BP (wurtzite): the volume per atom as a function of the pressure

For BP (wurtzite), the volume per atom is to be brought to 11.15 Å³, within 0.02 Å³, by varying the pressure. Calculations with LDA in GPAW 26.7.0 supply the values. Runs can be performed at 0, 1.5, 3 and 6 GPa and at no other settings.

At 0 GPa, the starting point, the result is 11.34 Å³. It is established that pressure lowers the volume per atom. With the value so far too high, the search continues at 1.5 GPa. The result is 11.25 Å³. A straight line through the last two runs reaches the target at about 3.2 GPa. The nearest available setting is 3 GPa, which gives 11.16 Å³. This meets the tolerance. The search is complete.